At which strain along [0001] under uniaxial stress does the volume per atom of Hf3Ti2N5 (R-3m) reach 10.52 Å³, within 0.01 Å³? Calculations with PET-OMAD-S in UPET answer this question. For this search, the permitted settings are -2, -1, 0, +1 and +2 % and no others.

With the first setting, 0 %, the value is 10.56 Å³. So far the value is too high. Since stretching a crystal usually gives it more volume, the next setting lies on the side that corrects this, and -1 % gives 10.52 Å³. With this, the search is complete after two runs.